We search 14 crystals that contain germanium for one with a maximum zone-centre phonon frequency without LO shift of 254.75 cm⁻¹ to within 20.00 cm⁻¹, running LDA calculations in VASP one candidate at a time. For each candidate, the volume per atom is known from earlier calculations and appears below.

```
candidate          structure  volume per atom (Å³)
TiGe             zinc blende                23.148
Si7Ge                  P-43m                20.124
MgGeN2                   R3m                11.674
MgGeO3                   R-3                 9.504
OsGe                   P2_13                14.514
ZrHf2Ge3O9            P4/mmm                13.181
SiGe                    Ama2                21.106
Ba2GeO4               I4/mmm                14.168
Si3Ge                   P2/m                20.330
ZrTiGe2O6               I4mm                12.655
GeSnS2                P4/mmm                21.084
TiGeO3      cubic perovskite                11.066
GeSn                wurtzite                27.743
Si2GeSn                P-4m2                23.839
```

In earlier results for crystals that contain germanium, volume per atom and maximum zone-centre phonon frequency without LO shift mostly move in opposite directions: a larger volume per atom tends to mean a lower maximum zone-centre phonon frequency without LO shift.

Our first calculation is for OsGe, and it gives a maximum zone-centre phonon frequency without LO shift of 314.83 cm⁻¹. Since the result is above the target, we pick a crystal with a larger volume per atom, namely Si7Ge (20.124 Å³). It gives 501.06 cm⁻¹. The rule of thumb does not hold for Si7Ge, whose result moved away from the target. Other factors besides the volume per atom matter, so we carry on. With the result above the target, the next choice is GeSn, which has a larger volume per atom of 27.743 Å³. Its result is 238.28 cm⁻¹. That lies close enough to 254.75 cm⁻¹, so this is the crystal the search was meant to find.